The task is to find the biaxial strain in the (001) plane at which CdTe (zinc blende) has a mean nearest-neighbour distance of 2.884 Å, to within 0.002 Å. I use PBE in VASP for the runs. The available settings are -2.4, -1.2, 0, +1.2 and +2.4 %. I cannot run the calculation at any other value.

Starting at 0 %, I get 2.866 Å. At this point the result was too low. It is known that stretching a crystal usually moves its atoms apart, so the next run used +2.4 % and gave 2.883 Å. That is within the tolerance, so the search stops here.